Goal for SiC (zinc blende): find the share of C replaced by Ge at which its volume per atom reaches 18.61 Å³, within 0.60 Å³. We calculate this with PET-OMat-S in UPET 0.3.1. The available settings are limited to 0, 25, 50, 75 and 100 %, and the answer must be sought among these.

We started at 50 % and got 15.34 Å³.
That falls short, but one run isn't enough to pick a direction. At 25 % we get 12.86 Å³.
Going by a linear estimate, about 83 %. The nearest setting is 75 %, giving 18.44 Å³.
That matches 18.61 Å³ within the tolerance. Search finished.

Here are all the runs from above, in the order they were made:

| share replaced (%) | volume per atom (Å³) |
|---|---|
| 50 | 15.34 |
| 25 | 12.86 |
| 75 | 18.44 |